So, for MgAg2GeTe4 (I-42m): which thickness of a film with (100) faces brings its electron affinity to 5.18 eV, to within 0.05 eV? We'll work it out with r2SCAN, using the unnamed plane-wave code. Keep in mind that the choices are 6.3, 9.5, 12.7 and 15.8 Å. We can't do a run at any other setting.

Starting at 15.8 Å, we get 5.32 eV. Too high on the first try, and that was at the end of the range, so there is nothing further in that direction. We go to 9.5 Å, which comes out at 4.87 eV. Somewhere between 9.5 Å and 15.8 Å is where we want to be. At 12.7 Å, which lies in that range, we get 5.20 eV. That lands inside the tolerance around the target of 5.18 eV, so we stop.